## Choice of the biaxial strain in the (001) plane for a prescribed strain normal to the plane of Zn3SiO5 (P4/nmm)

The target is a strain normal to the plane of -1.0 % ± 0.1 % for Zn3SiO5 (P4/nmm). The biaxial strain in the (001) plane is varied and each setting is evaluated with PBE in VASP. Calculations are available only at the following settings: -1, -0.5, +0.5 and +1 %.

The search starts at -0.5 %, giving 0.5 %. The result so far is too high. Given that a crystal that is stretched in a plane usually gets thinner across it, +0.5 % is chosen next and yields -0.5 %. The linear estimate is +1.00 %. The nearest setting, +1 %, is calculated next and gives -1.0 %. As this is within tolerance of the target value, no further runs are needed.

The runs, in chronological order, are summarized in the following table.

```
strain (%)	normal strain (%)
-0.5	0.5
0.5	-0.5
1	-1.0
```